Films with (100) faces screened for ionisation energy

Target: an ionisation energy of 6.2 eV, within 0.1 eV. Candidates: 13 films with (100) faces. Method: LDA in SIESTA, one candidate per run. The crystal structures had been relaxed with PBE before these calculations.

Values of band gap for each candidate, from earlier calculations, are listed below.

| candidate | crystal structure | film | band gap (eV) |
|---|---|---|---|
| Si2Sn(100) | I-4m2 | 8.3 Å, H-capped | 0.778 |
| CaZrO3(100) | Pnma | 11.6 Å | 3.847 |
| In5Sb2As3(100) | Imm2 | 6.8 Å | 0.465 |
| ZnHg2Te2Se(100) | I-4m2 | 4.5 Å | 1.436 |
| NaAg4Br5(100) | C2/m | 6.0 Å | 1.212 |
| ZnCd4Te5(100) | Imm2 | 4.6 Å | 2.165 |
| Zn4CdS5(100) | I-4m2 | 7.8 Å | 2.152 |
| AlGaO3(100) | C2/m | 11.8 Å | 2.832 |
| Mg3PN(100) | Pnma | 11.8 Å | 1.276 |
| CdSiO3(100) | C2/m | 13.5 Å | 1.985 |
| YZnAsO(100) | P4/nmm | 4.0 Å | 1.208 |
| Al2GaInN4(100) | I-4 | 11.5 Å | 0.404 |
| ZrO2(100) | Pca2_1 | 8.0 Å | 3.539 |

For films with (100) faces, earlier results indicate that a larger band gap mostly goes with a higher ionisation energy. The next candidate is chosen on this basis.

1. First run: AlGaO3(100), with an ionisation energy of 7.2 eV.
2. Above target. Next is Zn4CdS5(100), with a smaller band gap (2.152 eV). Result: 6.2 eV.

This crystal is the one sought, and the search ends.